Among 13 films with (11-20) faces, we look for an ionisation energy of 4.5 eV within 0.1 eV. Candidates are run one after another, with PBEsol+D3(BJ) in VASP 6.6.1. Before the calculations, the structures were relaxed with PBE.

The table lists the band gap of each candidate from earlier calculations.

| candidate | crystal structure | film | band gap (eV) |
|---|---|---|---|
| Hg5Te3Se2(11-20) | R3m | 9.2 Å | 0.628 |
| AlInAs2(11-20) | R3m | 4.2 Å | 1.716 |
| Al2CS(11-20) | R3m | 10.4 Å | 0.884 |
| K2Ge2CS(11-20) | P3m1 | 7.0 Å | 0.330 |
| ZnCdTe2(11-20) | R3m | 4.5 Å | 2.077 |
| Al2InN3(11-20) | P3m1 | 9.8 Å | 1.109 |
| CdZnS2(11-20) | R3m | 4.0 Å | 2.360 |
| MgZnSe2(11-20) | P3m1 | 8.3 Å | 2.292 |
| Ca2TeSe(11-20) | R-3m | 8.7 Å | 1.807 |
| Cd2SeS(11-20) | P3m1 | 8.6 Å | 1.641 |
| Ga5As2P3(11-20) | R3m | 7.9 Å | 1.119 |
| Ga2BiAs(11-20) | P3m1 | 6.5 Å | 0.252 |
| Bi(11-20) | R-3m | 6.9 Å | 0.155 |

In films with (11-20) faces, a higher ionisation energy mostly goes with a larger band gap, according to earlier results. This guides the search.

First candidate: Al2InN3(11-20), with 5.3 eV. Since the result is too high, the next candidate has a smaller band gap: Hg5Te3Se2(11-20), at 0.628 eV, giving 5.2 eV. Above target. Bi(11-20) has a smaller band gap, 0.155 eV, and gives 4.5 eV. This crystal fits, and the search is done after three runs.